We look for the biaxial strain in the (111) plane at which GaP (zinc blende) has a density of 3.95 g/cm³, within 0.01 g/cm³. All runs use optB88-vdW in CP2K 2026.2. The available settings are limited to -0.8, 0, +0.8 and +1.6 %.

At 0 %, the first run gives 3.97 g/cm³.

It is known that stretching a crystal usually lowers its density. With the value too high, the next setting is +0.8 %, and it gives 3.92 g/cm³.

No setting meets the target. 0 % and +0.8 % are neighbours and bracket 3.95 g/cm³, yet both miss the tolerance. Closest: 0 %, at 3.97 g/cm³. Linear interpolation places the target near +0.32 %.